Goal: a density of states near the Fermi level of 0.698 states/eV per atom, within 0.020 states/eV per atom, among 12 films that contain tantalum. Candidates are calculated singly with PBEsol in GPAW 26.7.0. Previous calculations supply the mean nearest-neighbour distance for all candidates. They are collected in the following table.

\begin{tabular}{lrrr}
\hline
candidate & crystal structure & film & mean nearest-neighbour distance (Å) \\
\hline
TaNbP2(010) & Pmm2 & 11.6 Å & 2.47 \\
Ti3Ta(10-10) & – & 10 Å, Ta at the surface & 2.75 \\
TaSiAs(100) & P4/nmm & 3.5 Å & 2.47 \\
TaC(110) & zinc blende & 8.5 Å & 2.03 \\
TaSi3C4(11-20) & P3m1 & 7.8 Å & 1.87 \\
TaGe2(0001) & – & 11 Å, Ge at the surface & 2.60 \\
TaAlRu2(110) & P4/mmm & 4.4 Å & 2.56 \\
TaWMoSi6(100) & Fmm2 & 9.1 Å & 2.56 \\
HfTaSi4(0001) & – & 9 Å, Hf at the surface & 2.60 \\
Ti2Ta3C5(110) & – & 8 Å, Ti at the surface & 2.01 \\
TaMo(010) & Cmmm & 13.8 Å & 2.72 \\
HfTaO4(101) & P4/mmm & 11.5 Å & 2.09 \\
\hline
\end{tabular}

The choice of candidate rests on a trend from earlier results for films that contain tantalum. Those with a larger mean nearest-neighbour distance mostly show a higher density of states near the Fermi level.

First comes TaSiAs(100), whose density of states near the Fermi level is 0.532 states/eV per atom. Below the target: the next choice is TaGe2(0001), with a larger mean nearest-neighbour distance of 2.60 Å, giving 0.711 states/eV per atom. Its value matches the target of 0.698 states/eV per atom within the tolerance, so this is the crystal we were looking for.